Mean nearest-neighbour distance of Ga3In3Se4S2 (Cm) as a function of biaxial strain in the (001) plane

The aim is to find the biaxial strain in the (001) plane at which the mean nearest-neighbour distance of Ga3In3Se4S2 (Cm) reaches 2.504 Å, within 0.001 Å. This is determined from PBE+D3(BJ) calculations in VASP. Only the following settings can be computed: -2.25, -1.5, -0.75 and 0 %.

The search begins at -1.5 %, which gives 2.500 Å. The next run uses 0 % and gives 2.507 Å. It was chosen because the value so far is too low and stretching a crystal usually moves its atoms apart. The last two runs define a straight line that meets the target at about -0.64 %. Running at the nearest available setting, -0.75 %, gives 2.504 Å. The value falls inside the tolerance, which ends the search.